For BaS (rock salt), we look for the share of Ba replaced by La that brings the maximum gap near the Fermi level to 1.36 eV, allowing a tolerance of 0.03 eV. Each run is an LDA calculation in GPAW 26.7.0. The crystal structures were not relaxed with the same method. That step had already been done with r2SCAN. Keep in mind that runs are possible at 0, 6.25, 12.5 and 25 % and at no other settings.

At 12.5 %, the first calculation yields 1.72 eV. The result exceeds the target, and we do not yet know which way to go. So we try 0 %, where the value is 1.96 eV. A linear estimate from the last two runs points to about 31.2 %. The nearest setting we can use is 25 %, and it gives 1.38 eV. The result is within the tolerance of the target value, so no further runs are needed. In total the search took three runs.